The task was to find, by calculation with r2SCAN+D3(BJ) in VASP, the pressure at which AlB3N4 (P-6m2) has a minimum direct gap of 2.828 eV within 0.030 eV. I should say that runs are possible at 0, 2, 4 and 6 GPa and at nothing in between.

The first run was at 0 GPa, with a result of 3.072 eV. The first run was at one end of the available settings, and its result came out too high. That leaves only the settings on one side, so the next run used 4 GPa, which gives 2.668 eV. A linear estimate from the last two runs gives about 2.4 GPa. The next run was therefore at 2 GPa, the nearest available setting, with a result of 2.835 eV. This result is close enough to 2.828 eV, so no further runs are needed. The search took three runs in total.